### Matching a target elastic constant C12 among crystals of space group P-3m1

To find which of 14 crystals of space group P-3m1 came to an elastic constant C12 of 100.8 GPa, within 5.0 GPa, candidates were calculated singly in MACE 0.3.16 with MACE-MPA-0. Values of mean nearest-neighbour distance from earlier calculations were available for all candidates and are given below.

```
candidate   mean nearest-neighbour distance (Å)
SrSi2Ge2                                   2.61
Ba2Sr7                                     4.16
LaYSc2O6                                   2.13
GdLuO3                                     2.27
Rb4CoAuC4                                  2.16
Zn5Cd2Ni5                                  2.53
La2SeO2                                    2.54
Fe5Pd                                      2.56
CoCu                                       2.48
VMoAs2                                     2.50
RbAu3Se2                                   2.70
ZrTi2Pb3O9                                 2.11
Ba3ZrNb2O9                                 2.25
Pt3SnTe8                                   2.75
```

Among crystals of space group P-3m1, a larger mean nearest-neighbour distance had mostly gone with a lower elastic constant C12 in earlier results. The choice was guided by this. First, Pt3SnTe8 was taken, giving an elastic constant C12 of 44.5 GPa. Too low. The search moved to a smaller mean nearest-neighbour distance and chose LaYSc2O6, at 2.13 Å, which gave 111.2 GPa. The straight line through the last two points reached the target at a mean nearest-neighbour distance near 2.23 Å. The next candidate was therefore Ba3ZrNb2O9, whose mean nearest-neighbour distance is 2.25 Å. It gave 99.6 GPa. With this result the crystal sought was found, and no further candidates were calculated.